## Exercise: adjusting the share of Mg replaced by Sr to set the volume per atom of MgSe (rock salt)

At what share of Mg replaced by Sr does the volume per atom of MgSe (rock salt) reach 30.0 Å³, to within 0.5 Å³? We answer this with calculations using PET-OMAD-S in UPET 0.3.1. The runs are restricted to 0, 25, 50, 75 and 100 %, and no other settings can be used.

We start at 0 %, which gives 20.2 Å³.

At the extreme setting the value is too low. With no setting further out to try, the search has to continue on the opposite side, and 25 % is the next candidate. Its result is 23.2 Å³.

A linear estimate from the last two runs puts the target at about 82 %. The nearest setting we can use is 75 %, giving 27.9 Å³.

From a straight line through the two most recent points, the target lies near 97 %. At 100 %, the nearest available setting, the result is 29.7 Å³.

This result is close enough to the target, so no further runs are needed.